# Search of sheets that contain oxygen for a given electron affinity

Search across 8 sheets that contain oxygen. Target electron affinity: 6.642 eV ± 0.100 eV. Each candidate is run with r2SCAN+rVV10 in the unnamed plane-wave code. Earlier calculations supply mean nearest-neighbour distance for all candidates, listed below.

| candidate | form | mean nearest-neighbour distance (Å) |
|---|---|---|
| MgMn2O8 | 3 layers | 1.63 |
| Tl2O | 2 layers | 2.52 |
| TiGeO3 | single layer | 1.91 |
| SnO | 5 layers | 2.22 |
| ZnSn2O3 | single layer | 2.10 |
| ZnMoO4 | 2 layers | 1.83 |
| MoO3 | single layer | 1.75 |
| CrClO | 2 layers | 2.09 |

Earlier results on sheets that contain oxygen show a trend: where mean nearest-neighbour distance is larger, electron affinity is mostly smaller. Candidates are chosen with this in mind.

The first crystal calculated is SnO, with an electron affinity of 4.054 eV. The result is below target, so MgMn2O8, with a smaller mean nearest-neighbour distance of 1.63 Å, is next. It gives 6.827 eV. Line through the last two results: mean nearest-neighbour distance ≈ 1.67 Å. Nearest candidate left is MoO3 at 1.75 Å. It gives 6.647 eV. This crystal meets the target within tolerance. The search stops here.